This section locates, by SevenNet-l3i5+D3(BJ) calculations in SevenNet 0.13.0, the pressure for which the volume per atom of LuAgPF (R3m) equals 15.43 Å³ within 0.06 Å³. Calculations are available only at 0, 2, 4 and 8 GPa.

The calculation at 0 GPa, the starting point, gives 16.09 Å³. It is known that pressure lowers the volume per atom. As the result was too high, the search moved to 2 GPa and obtained 15.76 Å³. The linear estimate from the last two runs places the target near 4.0 GPa. We run at 4 GPa, the closest available setting, and obtain 15.47 Å³. This value falls within the tolerance, and no further runs are needed.

The table below lists every run described above, in chronological order.

| pressure (GPa) | volume per atom (Å³) |
|---|---|
| 0 | 16.09 |
| 2 | 15.76 |
| 4 | 15.47 |